## Searching crystals of the Cu3Au type that contain scandium for a target volume per atom

Which of 8 crystals of the Cu3Au type that contain scandium has a volume per atom of 23.258 Å³, within 0.300 Å³? To find out, we calculate the volume per atom with PET-MAD-S 1.6 in UPET for one candidate after another.

Before the search, we already know the mean atomic mass of each candidate, as listed below.

```
candidate  mean atomic mass (u)
ScIr3                    155.40
ScAl3                     31.48
ScPd3                     91.05
Mg3Sc                     29.47
Sc3In                     62.42
ScIn3                     97.35
ScZr3                     79.66
ScPt3                    157.55
```

The choice is guided by what earlier results show for crystals of the Cu3Au type that contain scandium: where the mean atomic mass is higher, the volume per atom is mostly smaller.

For the first candidate, ScIr3, the volume per atom comes out as 15.116 Å³. Since the value falls short of the target, ScAl3 was taken next because of its lower mean atomic mass of 31.48 u. The result is 17.205 Å³. Too low. Moving to a lower mean atomic mass, the search takes Mg3Sc, at 29.47 u, which returns 23.198 Å³. That matches the target of 23.258 Å³, so this crystal is the one sought.